Searching sheets that contain tungsten for a target electron affinity

Which of 13 sheets that contain tungsten has an electron affinity of 3.779 eV, within 0.080 eV? Candidates are calculated one at a time with PBE+D3(BJ) using GPAW. Previously calculated values of the band gap are shown below. Each row is one candidate.

```
candidate          form  band gap (eV)
WO2            4 layers            1.1
W2MoSe2S4  single layer            1.7
TaWS4      single layer            0.0
NbWS4      single layer            0.0
WS3            2 layers            1.1
W2SeS3     single layer            1.8
WMo2Se4S2  single layer            1.6
NbReWS6    single layer            1.4
ZnWO4          2 layers            3.4
Cu2WS4         3 layers            1.5
WMoSe4         5 layers            0.9
TiWMoS6    single layer            0.3
WS2            3 layers            1.1
```

Among sheets that contain tungsten, a larger band gap usually goes with a smaller electron affinity. The search uses this to pick the next candidate.

The first crystal tried is WMoSe4, with an electron affinity of 3.998 eV. This is too high. So a crystal with a larger band gap is next: WS3, with 1.1 eV. It gives 4.767 eV. WS3 did not follow the tendency. Its result is further from the target. The band gap is not the whole story, and the search goes on. Being above the target, this calls for a candidate with a larger band gap. W2SeS3, at 1.8 eV, gives 3.672 eV. A linear estimate from the last two results points to a band gap near 1.7 eV. The closest remaining candidate is W2MoSe2S4 (1.7 eV). Its result is 3.785 eV. The search is complete after four runs. This crystal meets the target.